**Exercise: the biaxial strain in the (001) plane that gives CsCdF3 (cubic perovskite) a chosen mean nearest-neighbour distance**

Problem: for CsCdF3 (cubic perovskite), which biaxial strain in the (001) plane brings the mean nearest-neighbour distance to 2.478 Å within 0.002 Å? Each trial is a SevenNet-0 calculation in SevenNet 0.13.0. The search is restricted to -2, -1, 0, +1 and +2 %, since no other settings can be run.

At 0 %, the first run gives 2.473 Å.

With the value too low and given that stretching a crystal usually moves its atoms apart, the search moves to +2 %. Result: 2.481 Å.

A linear estimate gives about +1.3 %. The nearest setting that can be run is +1 %. It gives 2.477 Å.

This matches 2.478 Å within the tolerance, which ends the search.